At which biaxial strain in the (001) plane does the volume per atom of SiC (zinc blende) reach 10.73 Å³, within 0.02 Å³? Calculations with Tersoff in LAMMPS answer this. Calculations can be done at 0, +1, +2 and +3 % and at no other setting.

The first run, at +2 %, gives 10.61 Å³.

It is known that stretching a crystal usually gives it more volume. With the current value too low, the search continues at +3 %, which yields 10.74 Å³.

With this value the target of 10.73 Å³ is met, and no further run is needed.

Between the runs, an interpolation gives about +2.92 % as the setting for exactly 10.73 Å³.